**Searching crystals that contain silicon for a wanted minimum direct gap**

We're looking through 8 crystals that contain silicon for a minimum direct gap of 6.428 eV, with a tolerance of 0.200 eV. The minimum direct gap of each candidate is calculated with PBE0@PBE in GPAW as we go. Just so it's clear where the structures come from, they had been relaxed with LDA beforehand, not with the method used for these values. Each candidate comes with a known mean atomic mass:

| candidate | structure | mean atomic mass (u) |
|---|---|---|
| CaCdSi2O6 | C2/c | 30 |
| SiGeO4 | Cmmm | 27 |
| Si3Ge | P3m1 | 39 |
| Mg2SiGeO6 | R3 | 25 |
| SiGeO4 | Pc | 27 |
| ZnGa2SiO6 | I4/m | 33 |
| ZnIn2SiO6 | I4/m | 42 |
| Si2N2O | Cmc2_1 | 20 |

So for crystals that contain silicon, earlier results say the mean atomic mass and the minimum direct gap mostly move in opposite directions. A higher mean atomic mass tends to mean a smaller minimum direct gap, and we pick on that basis.

We start with SiGeO4 (Pc), whose minimum direct gap comes out as 7.538 eV. The result exceeds the target, and the search turns to a higher mean atomic mass. The choice is CaCdSi2O6, at 30 u, which yields 6.551 eV. Here we have it: this crystal is the one we wanted.